Goal: find the strain along [001] under uniaxial stress at which the transverse strain of FeB (Pnma) reaches 0.294 %, within 0.030 %. Calculations with MACE-MPA-0 in MACE answer this. Calculations are available at -1, -0.5, +0.5 and +1 % and at no other settings.

A first calculation at −0.5 % yields 0.137 %.

A crystal that is stretched in one direction usually shrinks across it. With the current value too low, that points to −1 %, which gives 0.276 %. This is within the tolerance, so the search ends.